Finding the share of S replaced by Se at which YS (rock salt) has the desired lattice parameter a

For YS (rock salt), the share of S replaced by Se is sought at which the lattice parameter a equals 5.4735 Å to within 0.0030 Å. The calculations use PBEsol in VASP. The available settings are limited to 0, 6.25, 12.5 and 25 %, and no runs can be made at other values.

The initial run at 0 % gives a value of 5.4577 Å. The first value, obtained at the extreme setting, falls short of the target. Only one side is left open, and the next run, with 12.5 %, gives 5.4921 Å. By a linear estimate from the last two runs, the target lies near 5.7 %. The closest available setting, 6.25 %, gives 5.4747 Å. The result lies within the tolerance of the target value, so the search is complete after three runs.

The following table gives every run described so far, in order of execution.

| share replaced (%) | a (Å) |
|---|---|
| 0 | 5.4577 |
| 12.5 | 5.4921 |
| 6.25 | 5.4747 |